For SiGe (wurtzite), we search for the strain along [11-20] under uniaxial stress that gives a volume per atom of 20.779 Å³ within 0.020 Å³, using Tersoff in LAMMPS. The data set contains runs at -4.5, -3, -1.5 and 0 % only.

At 0 %, the first calculation yields 21.272 Å³. So far the result is too high. Because stretching a crystal usually gives it more volume, the next run uses -1.5 % and obtains 21.097 Å³. A straight line through the last two runs reaches the target at about -4.2 %. The nearest available setting is -4.5 %, which gives 20.775 Å³. With this result inside the tolerance, the search is complete.